**Setting the band gap of CuBSe2 (I-42d) through the biaxial strain in the (100) plane**

The biaxial strain in the (100) plane is sought at which the band gap of CuBSe2 (I-42d) reaches 2.26 eV, within 0.02 eV. This is answered by calculations with HSE06 in the unnamed code. No settings other than -4.5, -3, -1.5 and 0 % can be used for the runs.

First, 0 % is tried. It gives 2.38 eV. Too high a value was returned by the first run. That run had been made at an extreme setting. For this reason the remaining candidates all lie on one side, and −1.5 % is taken next. The result is 2.27 eV. With this, the tolerance is met after two runs. No further runs are made.